Dependence of the in-plane stress of AlIn3O6 (R3) on biaxial strain in the (0001) plane

Target: an in-plane stress of 3.96 GPa ± 0.50 GPa for AlIn3O6 (R3). Setting varied: biaxial strain in the (0001) plane. Method: PBE in VASP. Runs are available only at -1.6, -0.8, +0.8 and +1.6 %.

Run 1 at −1.6 %: −5.88 GPa.

The last result is too low. Given that more stretching needs more tensile stress, the search continues with +0.8 %. The result there is 2.75 GPa.

Moving on in the same direction to +1.6 % gives 5.39 GPa.

The target of 3.96 GPa lies between the results for the neighbouring settings +0.8 % and +1.6 %, but neither is within the tolerance. The closest is +0.8 %, with 2.75 GPa. A straight line between the two results reaches the target at about +1.17 %.